Target: a mean nearest-neighbour distance of 1.893 Å for AlN (wurtzite), within 0.002 Å. Setting varied: pressure. Method: CHGNet 0.3.0 in the chgnet package. Values are available at 0, 3, 6, 9 and 12 GPa. Other settings have no entries.

The first run, at 12 GPa, gives 1.867 Å. The last value was too low. It is known that pressure usually brings the atoms closer together. The next run therefore uses 9 GPa, and the result is 1.876 Å.

A straight line through the last two runs reaches the target at about 3.3 GPa. The nearest available setting is 3 GPa. It gives 1.894 Å. That is within the tolerance. In total the search took three runs.